## Locating a target density among crystals that contain sulfur

Which of 11 crystals that contain sulfur has a density of 11.02 g/cm³, within 0.10 g/cm³? The density is calculated with MACE-MPA-0 in MACE for one candidate at a time.

The search can draw on the mean atomic mass of each candidate, already known and given in the table below.

```
candidate	structure	mean atomic mass (u)
Au4SO	P-43m	139
InPbS2	P4/mmm	97
InPS4	I-4	46
ZnS2	Pa-3	43
NiCuRh4S8	F-43m	56
Mg3Hg3Se4S2	Cm	88
SnPb4Se2S3	I4/mmm	120
Zr2Si2SO7	Cm	32
Ag10P2S8ICl3	Cm	68
SrSnS3	P6_3mc	61
Ba2SO	P4/mmm	81
```

Among crystals that contain sulfur, a higher mean atomic mass has mostly gone together with a higher density in earlier results, and the choice of candidates follows this trend. NiCuRh4S8 is taken first, with a result of 5.59 g/cm³. The result is too low. The next candidate therefore has a higher mean atomic mass: Au4SO, at 139 u, which gives 11.08 g/cm³. It is thus the crystal that was looked for.